Selecting from crystals that contain tin by maximum zone-centre phonon frequency without LO shift

Among 13 crystals that contain tin, we seek one with a maximum zone-centre phonon frequency without LO shift of 282.36 cm⁻¹ (within 20.00 cm⁻¹). Candidates are calculated singly, with rVV10 in the unnamed code, until one meets this.

The following table shows the volume per atom of the candidates, as found in earlier calculations.

| candidate | structure | volume per atom (Å³) |
|---|---|---|
| Hf3SnS8 | P-3m1 | 23.0 |
| GeSnTe4 | P-3m1 | 31.2 |
| Sn2TeSeS2 | P3m1 | 27.2 |
| SrSnO2 | Cmc2_1 | 17.5 |
| Sn3Te5Se | R3 | 31.7 |
| TaSnS4 | P-6m2 | 21.6 |
| SnSeS | P2/m | 25.3 |
| CdSnBr4 | P4/nmm | 33.3 |
| ZnSn3O4 | P4mm | 18.1 |
| TiSnPb2O6 | P4mm | 14.5 |
| Ge3Sn5O8 | P4mm | 17.3 |
| ZnSnTeSe | R3m | 29.6 |
| SnPbTeC | R3m | 30.8 |

The choice is guided by earlier results for crystals that contain tin, in which those with a larger volume per atom mostly have a lower maximum zone-centre phonon frequency without LO shift.

For the first candidate, TaSnS4, the maximum zone-centre phonon frequency without LO shift comes out at 369.34 cm⁻¹. The result is above the target. We therefore move to a larger volume per atom and take SnSeS (25.3 Å³), which gives 281.16 cm⁻¹. Since this agrees with 282.36 cm⁻¹, the crystal sought has been found, after two runs.